Here I look among 9 crystals of space group C222 for one with a density of 3.677 g/cm³ within 0.200 g/cm³, calculating each candidate in turn with SevenNet-0 in SevenNet 0.13.0. Below is the mean atomic mass of every candidate, known before the search.

```
candidate	mean atomic mass (u)
Ge2SnO6	40.0
Si4GeSnO12	27.5
Hf3VSi4Ge4	82.4
MgZn3Cd2O6	45.1
Ti3VO8	26.9
TiC2O6	18.7
Li2TaNb3In2N8	51.0
Al4Ga2As4PN	49.3
Ga3InGe2S8	51.8
```

In earlier results for crystals of space group C222, the density is mostly higher when the mean atomic mass is higher. This tells me which candidate to try.

First I calculate Li2TaNb3In2N8: 7.691 g/cm³. To bring the value down I need a lower mean atomic mass, so I calculate TiC2O6 (18.7 u) and find 2.655 g/cm³. I draw a straight line through the last two results. It meets the target at a mean atomic mass near 25.3 u, so I take Ti3VO8, with 26.9 u, and get 3.821 g/cm³. That matches the target of 3.677 g/cm³ within the tolerance, so I stop here.